### Screening of crystals that contain yttrium by Fermi velocity

Calculations with LDA in VASP 6.6.1 were performed for one candidate at a time, in order to identify among 10 crystals that contain yttrium one whose Fermi velocity is 3.083 ×10⁵ m/s, within 0.300 ×10⁵ m/s. Values of the volume per atom, obtained in earlier calculations, are available for all candidates and are listed below.

| candidate | structure | volume per atom (Å³) |
|---|---|---|
| DyY | WC type | 28.82 |
| DyY | CsCl type | 29.21 |
| YS | rock salt | 19.92 |
| LuY | WC type | 28.19 |
| YAg | CsCl type | 22.23 |
| YHfN2 | R-3m | 12.33 |
| Y2ScNb | Pmm2 | 23.71 |
| YSc | WC type | 26.12 |
| YMg | CsCl type | 25.49 |
| YH2 | fluorite | 11.15 |

The selection was guided by earlier results for crystals that contain yttrium, in which a larger volume per atom is mostly accompanied by a lower Fermi velocity.

The first candidate is YHfN2, whose Fermi velocity was calculated as 9.088 ×10⁵ m/s. This result is too high, so a candidate with a larger volume per atom was taken next: YMg, with a volume per atom of 25.49 Å³. It gave 2.940 ×10⁵ m/s. Since the result corresponds to the target of 3.083 ×10⁵ m/s, this crystal was taken as the one sought.